Goal: a Young's modulus of 148 GPa (tolerance 20 GPa) among 10 crystals of space group Pmm2. Method: PBEsol in the unnamed plane-wave code, one candidate per run. Earlier calculations provide the volume per atom for all candidates. I list them here.

```
candidate,volume per atom (Å³)
TaMoN2,10.27
TaMoCN,10.42
Li3Ag3Sn2,17.38
TaWCN,10.47
CuIrMo2,13.99
RbCeSeO,30.48
Al2Ga4AsP5,20.62
VWC2,9.68
RbLaSeO,31.17
Si7Ge,20.34
```

Earlier results for crystals of space group Pmm2 link the two properties: a larger volume per atom mostly means a lower Young's modulus. I pick the candidate accordingly.

1. Starting candidate: VWC2, result 510 GPa.
2. The result is above the target. Next came Al2Ga4AsP5, with a larger volume per atom of 20.62 Å³, which gave 122 GPa.
3. By a linear estimate from the last two results, the target corresponds to a volume per atom near 19.89 Å³. The closest candidate left is Si7Ge, at 20.34 Å³. It gave 148 GPa.

This crystal is the one I was looking for.